# Setting the band gap of MoS2 (P6_3/mmc) through the biaxial strain in the (0001) plane

The biaxial strain in the (0001) plane is sought at which the band gap of MoS2 (P6_3/mmc) reaches 0.779 eV, within 0.008 eV. This is answered by calculations with PBE+D3(BJ) in GPAW 26.7.0. The runs are limited to -2, -1, 0, +1 and +2 %.

The starting point is 0 %. There, 0.754 eV is found. The value is too low. Which way to go cannot be told from one run. A second run at +1 % gives 0.734 eV.

From a linear estimate, the target is expected near −1.2 %. So −1 % is used, as the closest setting. The result is 0.778 eV. This is within the tolerance, and the search ends.